# Hf3Nb2WN6 (Cmmm): reaching a target mean nearest-neighbour distance by varying the pressure

For Hf3Nb2WN6 (Cmmm), the task is to find the pressure at which the mean nearest-neighbour distance comes to 2.180 Å, give or take 0.002 Å. The runs were done with PET-MAD-S 1.6 in UPET. One thing to be aware of is that the setting cannot be varied freely. Runs are possible at 0, 5, 10 and 20 GPa and at no other values.

At 0 GPa, the starting point, the result is 2.187 Å.

The current result is too high, and pressure usually brings the atoms closer together. Putting those two together, the next setting to try was 5 GPa. It gave 2.175 Å.

The search ends without a match. The target of 2.180 Å falls between the results for the neighbouring settings 0 GPa and 5 GPa, and both miss it by more than the tolerance. 5 GPa comes closest, with 2.175 Å. Interpolating linearly, the target would be reached at roughly 2.9 GPa.